**Finding a crystal with a given effective hole mass among crystals that contain indium**

We search 8 crystals that contain indium for one with an effective hole mass of 0.415 mₑ. A deviation of up to 0.040 mₑ is accepted. Each candidate is calculated in turn with PBE in FLEUR MaX-R8.1. Before these calculations, the structures were relaxed with another method. That method was r2SCAN.

The following table lists the band gap of the candidates. Each value is taken from earlier calculations.

| candidate | structure | band gap (eV) |
|---|---|---|
| Sc2InN3 | P-3m1 | 1.022 |
| AlIn2As2P | I-4m2 | 0.631 |
| YScIn2N4 | Cm | 1.165 |
| ScInO3 | R32 | 2.940 |
| InTlS2 | R-3m | 0.665 |
| AlIn2SbP2 | I-4m2 | 0.403 |
| ScInN2 | P3m1 | 1.170 |
| InCdS2Cl | P2/m | 0.659 |

We use a rule from earlier results for crystals that contain indium. In these crystals, the effective hole mass mostly rises with the band gap. So a larger band gap points to a larger effective hole mass. The first crystal tried is AlIn2As2P. The result is 0.116 mₑ. Since the result is too low, the next candidate has a larger band gap. It is YScIn2N4, whose band gap is 1.165 eV. The calculation gives 0.571 mₑ. A linear estimate from the last two results points to a band gap of about 0.982 eV. The closest remaining candidate is Sc2InN3, with 1.022 eV. Its result is 0.409 mₑ. This crystal meets the target within the tolerance. No further candidates are needed.